At which thickness of a film with (100) faces does the electron affinity of GaAlN2 (Pmn2_1) come to 3.16 eV, to within 0.02 eV? This question is addressed through HSE06@PBE calculations carried out in GPAW 26.7.0. Before the present calculations, PBEsol had been used to relax the crystal structures. The runs are restricted to 4.7, 6.3, 7.9 and 9.4 Å, and no other settings are available.

The initial run was made at 7.9 Å and produced 3.11 eV.

The result lies below the target. Since one run alone does not indicate the direction of change, a further calculation was performed at 4.7 Å. It gave 3.45 eV.

Since the target falls between the values obtained at 4.7 Å and 7.9 Å, an intermediate setting, 6.3 Å, was chosen next. The result was 3.16 eV.

The tolerance is met, and the search is accordingly closed.

All of the runs discussed in this section are collected below in chronological order.

```
thickness (Å)  electron affinity (eV)
7.9                              3.11
4.7                              3.45
6.3                              3.16
```